This search looks for the strain along [001] under uniaxial stress at which the density of WMo (Cmmm) equals 14.49 g/cm³ within 0.01 g/cm³. Each run is a PET-OMat-S calculation in UPET. The available settings are -1.6, -0.8, 0, +0.8 and +1.6 %. I cannot run the calculation at any other value.

The run at 0 % comes first and gives 14.53 g/cm³.

So far the result has been too high. Stretching a crystal usually lowers its density, which is why I chose +0.8 % for the next run. The result was 14.49 g/cm³. This result is close enough to the target of 14.49 g/cm³, and I end the search after two runs.